Search for the pressure that gives ScNbO4 (P-4m2) a target lattice parameter c

The question is at which pressure the lattice parameter c of ScNbO4 (P-4m2) reaches 5.22 Å, within 0.01 Å. Calculations with PBE in Quantum ESPRESSO 7.5 answer it. The set of accessible settings is limited to 0, 2, 4 and 6 GPa.

The search starts at 0 GPa. The result is 5.25 Å.

The current value is too high. It is known that pressure usually shortens the lattice parameters. The next setting is chosen on that basis. The run uses 2 GPa. It gives 5.22 Å. With 5.22 Å, the run at 2 GPa matches the target of 5.22 Å. No further runs are needed.